### How to set the pressure so that Al2GaInSb4 (Pmm2) reaches a chosen mean nearest-neighbour distance

We want the pressure at which Al2GaInSb4 (Pmm2) has a mean nearest-neighbour distance of 2.722 Å, give or take 0.003 Å. The runs below use PBE in CP2K. Only the following settings are available for the runs: 0, 1, 2, 3 and 4 GPa.

A first calculation at 4 GPa comes out at 2.656 Å. At this point the result is too low. The physics helps here: pressure usually brings the atoms closer together. So 3 GPa is the sensible next step, and it returns 2.670 Å. A linear estimate from the last two runs says about -0.7 GPa. So the next run is at 0 GPa, the nearest available, giving 2.720 Å. The result is within the tolerance around the target, which ends the search after three runs.